**Share of O replaced by S required for a chosen volume per atom in LiO (P6_3/mmc)**

Target: a volume per atom of 14.48 Å³ for LiO (P6_3/mmc), to within 0.40 Å³, by varying the share of O replaced by S. Calculations were done with PBE in VASP. The settings open to us are limited to 0, 25, 50, 75 and 100 %.

The run at 100 % comes out at 16.50 Å³. Starting from an extreme setting gave a value above the target. That leaves only the settings on one side, and 50 % comes next, at 12.66 Å³.

A straight line through the last two runs reaches the target at about 74 %. The nearest available setting is 75 %, which gives 14.57 Å³. Close enough to 14.48 Å³, so the search is complete.